Maximum zone-centre phonon frequency without LO shift across crystals that contain caesium: locating a match

Which of 10 crystals that contain caesium has a maximum zone-centre phonon frequency without LO shift of 240 cm⁻¹, within 10 cm⁻¹? Candidates are calculated one by one with PET-MAD-S 1.6 in UPET. The volume per atom of every candidate is known from earlier calculations and listed below.

```
candidate     structure  volume per atom (Å³)
Cs2YAgCl6        P4/mmm                 31.99
CsScI4             Cmmm                 49.97
Cs2Mg2SbP          P4mm                 32.37
CsSrBrCl2        P4/mmm                 38.41
Cs2Pb2Br3Cl3      P-4m2                 39.27
CsWN2F           P4/mmm                 14.36
CsZrCuN2          P-4m2                 19.90
Cs2RbBiH6         Fm-3m                 23.18
CsLiMoS4          F-43m                 40.33
CsPbIBr2           Pmmm                 44.70
```

Earlier results for crystals that contain caesium show that a larger volume per atom mostly goes with a lower maximum zone-centre phonon frequency without LO shift. This guides the choice.

The first candidate is CsLiMoS4. Its maximum zone-centre phonon frequency without LO shift comes out as 505 cm⁻¹. Above target, so CsScI4 is chosen for its larger volume per atom of 49.97 Å³. It yields 240 cm⁻¹. The search ends here, after two runs. This crystal is the one sought.